Calculations at the PBEsol level with Quantum ESPRESSO 7.5 were used to find the biaxial strain in the (0001) plane for which the volume per atom of ZnBeS2 (P3m1) equals 16.418 Å³ to within 0.080 Å³. No runs are possible at settings other than -3, -1.5, 0, +1.5 and +3 %.

The first calculation, performed at 0 %, yielded 16.651 Å³.

The value obtained so far was too high. Since stretching a crystal usually gives it more volume, the search moved to -1.5 %, which gave 16.273 Å³.

The search ends without a suitable setting. The target of 16.418 Å³ lies between the results for the neighbouring settings -1.5 % and 0 %, but neither of them is within the tolerance. The closest result, 16.273 Å³, is obtained with -1.5 %. Linear interpolation between the two results places the target at approximately -0.9 %.